### Search over strain along [0001] under uniaxial stress for a given band gap of AlGaIn2O6 (P-6m2)

For AlGaIn2O6 (P-6m2), we look for the strain along [0001] under uniaxial stress at which the band gap equals 3.393 eV within a tolerance of 0.004 eV. The answer is found by running HSE06@PBE calculations in GPAW at several settings. The calculations start from crystal structures that had previously been relaxed with PBEsol. Runs can be carried out at 0, +0.8, +1.6 and +2.4 % and at no other settings.

At 0 %, the starting point, the calculation yields 3.449 eV.

The search began at one end of the settings, where the result turned out too high. Only one direction was left open after that, and the following run, at +0.8 %, gave 3.422 eV.

A straight line through the last two runs reaches the target at about +1.66 %. The nearest available setting is +1.6 %, and the run there gives 3.394 eV.

This is within the tolerance of the target, so the search ended here after three runs.